## The band gap of crystals that contain gallium and the selection of a candidate

Among 12 crystals that contain gallium, the aim is to find one with a band gap of 0.589 eV, within 0.060 eV, calculating one candidate at a time with PBE in GPAW. Before these calculations, all structures were relaxed with PBEsol.

Each candidate's mean atomic mass is known in advance, as the following table shows.

| candidate | mean atomic mass (u) |
|---|---|
| Lu2GaInSe6 (P-6m2) | 101 |
| AlGaIn4N6 (Pc) | 53 |
| AlGaIn2O6 (Imm2) | 42 |
| ScGaN2 (R-3m) | 36 |
| GaInCu2Te4 (I-4) | 103 |
| Ga2PN (Pm) | 46 |
| Ga6AsP5 (Cm) | 54 |
| GaIn5P6 (P3m1) | 69 |
| ScGaTl2Se4 (P2/m) | 105 |
| Ga5BAs6 (Pmm2) | 67 |
| Al3GaBi2SbP (Cm) | 90 |
| AlGa5P6 (Cm) | 47 |

As earlier results for crystals that contain gallium show, those with a higher mean atomic mass tend to have a smaller band gap, which serves as a guide in choosing candidates.

The first candidate is ScGaN2, with a band gap of 1.446 eV. Too high a result points to a higher mean atomic mass, and Ga5BAs6, at 67 u, is calculated next, yielding 0.615 eV. Here the tolerance is met, and this crystal is the one that was looked for.